For HgCdTe2 (P3m1), we look for the thickness of a film with (11-20) faces that brings the ionisation energy to 5.19 eV, allowing a tolerance of 0.01 eV. Each run is a calculation with PW91 in PySCF 2.15.1. The structures used here were not relaxed with the same method. They had been relaxed earlier with PBE. It is worth stating the constraint explicitly: the only settings available for runs are 4.7, 7, 9.4 and 11.7 Å.

We begin at 4.7 Å and obtain 5.43 eV. With the first run at one end of the range and its value too high, there is only one direction left to search. 7 Å comes next and yields 5.35 eV. That moved toward the target without reaching it. The next run is further on, at 9.4 Å, and gives 5.26 eV. The step helped but fell short, so we push on to 11.7 Å, which yields 5.18 eV. That meets the tolerance, and we can stop after four runs.